Among 13 films that contain molybdenum, the aim is a density of states near the Fermi level of 0.62 states/eV per atom (tolerance 0.03 states/eV per atom). Candidates are calculated one by one using LDA in Quantum ESPRESSO. Earlier calculations give the mean nearest-neighbour distance of each candidate:

| candidate | crystal structure | film | mean nearest-neighbour distance (Å) |
|---|---|---|---|
| TiTaWMo(010) | Cmm2 | 9.1 Å | 2.665 |
| WMo4(110) | I4/m | 4.9 Å | 2.535 |
| TiMoN2(10-10) | P-3m1 | 7.3 Å | 2.055 |
| NbMo5(010) | Cmmm | 6.7 Å | 2.665 |
| TaMoN2(10-10) | P-3m1 | 9.9 Å | 2.117 |
| WMoSi4(100) | C2/m | 3.9 Å | 2.475 |
| Mo2P2O(0001) | R-3m | 18.6 Å | 2.048 |
| Ru3Mo(0001) | P6_3/mmc | 10.7 Å | 2.568 |
| WMoC2S2(010) | Cm | 5.6 Å | 1.894 |
| NiMo2B2(010) | Immm | 9.0 Å | 2.019 |
| Nb2W3Mo2(001) | C2/m | 14.0 Å | 2.637 |
| Ni3Mo(100) | Pmmn | 4.1 Å | 2.381 |
| HfMoCN(11-20) | P3m1 | 5.9 Å | 2.055 |

For films that contain molybdenum, a higher density of states near the Fermi level has mostly been found together with a larger mean nearest-neighbour distance, and the selection relies on this.

1. The search begins with Ru3Mo(0001). Its calculated density of states near the Fermi level is 0.93 states/eV per atom.
2. Since the value lies above the target, we choose TaMoN2(10-10), a crystal with a smaller mean nearest-neighbour distance (2.117 Å). It returns 0.39 states/eV per atom.
3. A straight line through the last two results puts the target at a mean nearest-neighbour distance of about 2.309 Å. Of the remaining candidates, Ni3Mo(100) comes nearest (2.381 Å) and gives 0.80 states/eV per atom.

Within the candidate set, the search yields no hit. The expected mean nearest-neighbour distance of the wanted crystal, inferred from the results and the guiding rule, lies between 2.117 Å and 2.381 Å. No untried candidate falls in this range. The closest computed value is 0.80 states/eV per atom, for Ni3Mo(100).